For PtP2 (Pa-3), the density should reach 8.6 g/cm³, within 0.1 g/cm³. The task is to find the biaxial strain in the (001) plane at which this happens. Each run is a PET-OMat-S calculation in UPET. The calculations can only be done at -1.5, 0, +1.5 and +3 %.

I started at 0 %. This gives 9.0 g/cm³. So far the result is too high. Since stretching a crystal usually lowers its density, the next setting should be +3 %. The run with +3 % gives 8.6 g/cm³. This value is close enough to 8.6 g/cm³. No further runs are needed.